We have 12 crystals of four elements, and we want to find one with a mean nearest-neighbour distance of 2.9073 Å, within 0.0300 Å. The mean nearest-neighbour distance is calculated with MACE-MPA-0+D3(BJ) in MACE, one candidate at a time. We already know the mean atomic mass of every candidate. It is shown in the table below.

```
candidate	structure	mean atomic mass (u)
Mg2Zn2SeS3	Amm2	44.3
Sb3AsTe4Se2	R3m	110.9
GdAgSeO	I4_1md	90.0
Hf2Zn2GeO8	C2/m	53.0
Li2TaVO6	R-3	34.2
HfSi2SnO8	Immm	40.1
HfSnPb2O6	P4mm	80.8
Al3BP2N2	P-4m2	22.7
BaSrTi2O6	Cm	41.7
LiCNO	R3m	12.2
RbKCd2F6	Fm-3m	46.3
Si2SnCO8	C2	26.2
```

Among crystals of four elements, a higher mean atomic mass mostly goes together with a larger mean nearest-neighbour distance, as earlier results show. This gives us a useful hint for choosing the next candidate. The first candidate is RbKCd2F6. Its mean nearest-neighbour distance comes out as 2.4177 Å. Too low, so next comes HfSnPb2O6 with a higher mean atomic mass of 80.8 u, giving 2.1525 Å. Against our expectation, HfSnPb2O6 lands further from the target. This reminds us that the mean atomic mass is not the whole story. We carry on with the search. Since the value is too low, a crystal with a higher mean atomic mass is chosen next. This is Sb3AsTe4Se2, with 110.9 u, and it gives 2.9143 Å. This matches the target of 2.9073 Å, so this crystal is the one we were looking for. The search took three runs.